We want to find the biaxial strain in the (0001) plane at which Hf2TaSe3S3 (P3m1) attains a density of 7.67 g/cm³, to within 0.02 g/cm³. This is done with a series of calculations using PBE+D3(BJ) in VASP. The calculations, however, can only be carried out at -3.6, -2.4, -1.2 and 0 %, and at no other settings.

At 0 %, the initial run gives a value of 7.39 g/cm³. The result up to this point is too low. It is known that stretching a crystal usually lowers its density, so the setting has to be shifted accordingly, and with -2.4 % the calculation gives 7.68 g/cm³. That is within the tolerance around the target of 7.67 g/cm³, which brings the search to an end. If we interpolate between the calculated points, the value of exactly 7.67 g/cm³ corresponds to roughly -2.32 %.